## Which biaxial strain in the (001) plane gives TlCuSe2 (I-42d) the wanted volume per atom

Runs with PBE+D3(BJ) in CP2K determine at which biaxial strain in the (001) plane the volume per atom of TlCuSe2 (I-42d) equals 26.14 Å³, within 0.02 Å³. For this question, the workflow performs runs at -0.75, 0, +0.75 and +1.5 % and at no intermediate setting.

At +1.5 %, the first calculation yields 26.24 Å³.

The value so far is too high. Since stretching a crystal usually gives it more volume, the search moves to 0 %, which gives 26.02 Å³.

A straight line through the two latest results meets the target near +0.82 %, so the next run uses +0.75 % and returns 26.13 Å³.

This lies within the tolerance of the target, so the search ends here.